The task is to pick out, from 13 crystals that contain phosphorus, one that has a mean nearest-neighbour distance of 1.937 Å within 0.030 Å. We calculate the mean nearest-neighbour distance for a single candidate at a time with r2SCAN+D4, run in the unnamed plane-wave code. The following table lists the candidates together with their mean atomic mass, which is already known.

```json
[
  {"candidate": "PH20C20S12O4F6", "structure": "P-1", "mean atomic mass (u)": 14},
  {"candidate": "Al2AsP", "structure": "P2_1/m", "mean atomic mass (u)": 40},
  {"candidate": "BP", "structure": "zinc blende", "mean atomic mass (u)": 21},
  {"candidate": "AlGa3As2P2", "structure": "P-1", "mean atomic mass (u)": 56},
  {"candidate": "Ga5SbAsP3", "structure": "R3m", "mean atomic mass (u)": 64},
  {"candidate": "AlP", "structure": "wurtzite", "mean atomic mass (u)": 29},
  {"candidate": "In3AsP2", "structure": "I-4m2", "mean atomic mass (u)": 80},
  {"candidate": "Al3BP4", "structure": "P-43m", "mean atomic mass (u)": 27},
  {"candidate": "In3P2N", "structure": "P3m1", "mean atomic mass (u)": 70},
  {"candidate": "Al4GaAsP4", "structure": "R3m", "mean atomic mass (u)": 38},
  {"candidate": "GaAlP2", "structure": "P3m1", "mean atomic mass (u)": 40},
  {"candidate": "Ga2PN", "structure": "P-6m2", "mean atomic mass (u)": 46},
  {"candidate": "B3P2N", "structure": "Cmc2_1", "mean atomic mass (u)": 18}
]
```

Earlier results for crystals that contain phosphorus show that those with a higher mean atomic mass mostly have a larger mean nearest-neighbour distance as well, and we can use this to guide our choice.

1. For Al4GaAsP4, the first candidate, the result is 2.369 Å.
2. To bring the value down toward the target, we pick a crystal with a lower mean atomic mass, namely PH20C20S12O4F6 with 14 u. It yields 1.326 Å.
3. Since the result is too low, the next candidate should have a higher mean atomic mass. AlP, at 29 u, gives 2.363 Å.
4. From a linear estimate based on the last two results, the target lies at a mean atomic mass of about 23 u. Among those left, BP is nearest (21 u) and gives 1.957 Å.

So this is the crystal we were looking for, with a result close enough to 1.937 Å. The search took four runs.